## Effective electron mass across crystals that contain tungsten: finding a match to the target

Out of 11 crystals that contain tungsten, which one has an effective electron mass of 0.658 mₑ within 0.100 mₑ? Candidates are calculated one at a time with r2SCAN in VASP to answer this.

The table below lists the band gap for each candidate, taken from earlier calculations.

\begin{tabular}{lr}
\hline
candidate & band gap (eV) \\
\hline
AlIn5WO12 (P1) & 2.914 \\
HfWO5 (I4mm) & 1.946 \\
SrWO4 (I4\_1/a) & 4.846 \\
Mg3ZnW4N8 (C2/m) & 0.903 \\
NaInW2O8 (I-4) & 2.635 \\
Zn2CdWO6 (Imm2) & 1.714 \\
WSe3 (P4/ncc) & 0.695 \\
WSnO4 (P2\_13) & 3.853 \\
WMoO6 (Cmmm) & 0.535 \\
MgCdWGeO6 (R3) & 1.874 \\
Ba3WS6 (Fm-3m) & 0.301 \\
\hline
\end{tabular}

Among crystals that contain tungsten, earlier results indicate that a larger band gap usually goes with a larger effective electron mass. That trend is used to guide the search. The first candidate is MgCdWGeO6, and its effective electron mass comes out at 1.205 mₑ. As the result lies above the target, the search continues with Mg3ZnW4N8, where the band gap is smaller at 0.903 eV, and obtains 0.715 mₑ. That matches the target of 0.658 mₑ, and the search ends after two runs.